The question was at which pressure V2CO (R-3m) would have a density of 5.978 g/cm³, to within 0.006 g/cm³. Calculations with PBEsol in GPAW were used to answer it. Because runs were possible at 0, 1.5, 3 and 6 GPa only, the search was restricted to this set of settings.

The search began at 0 GPa, with a result of 5.945 g/cm³. At this point the value was too low. From physics, pressure raises the density. Following this, 1.5 GPa was run next and gave 5.978 g/cm³. This was within the tolerance of the target, so the search ended.